At which biaxial strain in the (001) plane does the density of GeO2 (rutile) reach 6.07 g/cm³, within 0.01 g/cm³? We answer this with calculations using PBEsol in Quantum ESPRESSO. For this question, the set of allowed settings is fixed: -1.5, -0.75, 0, +0.75 and +1.5 %.

At 0 %, the first run gives 6.13 g/cm³. The next run uses +0.75 % and gives 6.07 g/cm³. This choice follows from two facts: the value so far is too high, and stretching a crystal usually lowers its density. No further runs are needed, because this value is within the tolerance. In total, the search took two runs.